In this example we wanted to know at which pressure the mean nearest-neighbour distance of TiTaNb2N4 (P4/mmm) reached 2.154 Å, within 0.001 Å. We answered this with optB86b-vdW calculations in VASP. We could only run calculations at 0, 1.5, 3, 4.5 and 6 GPa, so we limited the search to these settings.

Our first run was at 0 GPa. It gave 2.158 Å.

At this point the value was too high. We knew that pressure usually brings the atoms closer together, so we chose 1.5 GPa as the next setting, on the side that this pointed to. It gave 2.154 Å.

That met the target: at 1.5 GPa the value was 2.154 Å. We needed two runs in total to reach 2.154 Å.